### Volume per atom of crystals of space group P4_2/mcm: search for a set value

Task: among 10 crystals of space group P4_2/mcm, find one with a volume per atom of 9.3 Å³ (tolerance 0.9 Å³). Method: PBE, in VASP 6.6.1, one candidate per run.

The table gives the known mean atomic mass of each candidate.

| candidate | mean atomic mass (u) |
|---|---|
| Ba2ZnP2 | 80.40 |
| C | 12.01 |
| Ag3Sb2 | 113.43 |
| Tl | 204.38 |
| PdB3 | 34.71 |
| CuH2 | 21.85 |
| GaSe4 | 77.12 |
| K | 39.10 |
| ScAl3F | 28.98 |
| Ca2O | 32.05 |

For crystals of space group P4_2/mcm, earlier results indicate that mean atomic mass and volume per atom mostly rise together: a higher mean atomic mass usually means a larger volume per atom. The next candidate is picked on this basis.

First, Ag3Sb2. Result: 26.5 Å³.

Too high. Next candidate, lower in mean atomic mass: GaSe4 (77.12 u), with 29.2 Å³.

The result for GaSe4 moved away from the target, against the rule of thumb. So mean atomic mass is not all that counts. The search continues. Since the last result is too high, the next candidate has a lower mean atomic mass: CuH2, at 21.85 u, giving 8.7 Å³.

This crystal is the one sought, and the search ends.